Aim: find the strain along [110] under uniaxial stress at which BaSrHfSnO6 (F-43m) has a band gap of 4.015 eV, within 0.007 eV. Method: PBEsol, run in Quantum ESPRESSO 7.5. Runs are possible only at -0.75, 0, +0.75 and +1.5 %.

First run at 0 %: the result is 4.069 eV.

The value is above the target. With only one run the direction is unclear, so +0.75 % is tried next, giving 4.015 eV.

That meets the target of 4.015 eV within the tolerance, so no further runs are needed.